### Adjusting the strain along [010] under uniaxial stress until FeCoNiPt (Pmmm) has the wanted uniaxial stress

I search for the strain along [010] under uniaxial stress that gives FeCoNiPt (Pmmm) a uniaxial stress of -2.6 GPa, within 0.3 GPa. The runs use PET-OMat-S in UPET. I can run the calculations at -2, -1, +1 and +2 % and at no other settings.

At +2 %, the first run comes out at 2.8 GPa. So far the value comes out too high. I choose -1 % next because more stretching needs more tensile stress, and it gives -1.3 GPa.

A straight line through the last two runs reaches the target at about -2.0 %. The nearest setting available is -2 %, and it gives -2.6 GPa. This meets the target -2.6 GPa within the tolerance, so no further runs are needed.

The table below lists all the runs I describe above, in the order I ran them.

| strain (%) | uniaxial stress (GPa) |
|---|---|
| 2 | 2.8 |
| -1 | -1.3 |
| -2 | -2.6 |